Target density of HfAl2 (P6_3/mmc) and the biaxial strain in the (0001) plane that yields it

We search for the biaxial strain in the (0001) plane at which the density of HfAl2 (P6_3/mmc) reaches 7.24 g/cm³ within 0.02 g/cm³, using PBE calculations in GPAW. The available settings are limited to -1.6, -0.8, 0, +0.8 and +1.6 %.

At -0.8 %, the first calculation yields 7.49 g/cm³. So far the result is too high. From physics, stretching a crystal usually lowers its density. This points to 0 %, and the run gives 7.40 g/cm³. From a straight line through the two most recent runs, the target lies at roughly +1.42 %. At +1.6 %, the closest available setting, we find 7.24 g/cm³. The search therefore ends after three runs, since the result falls within the tolerance.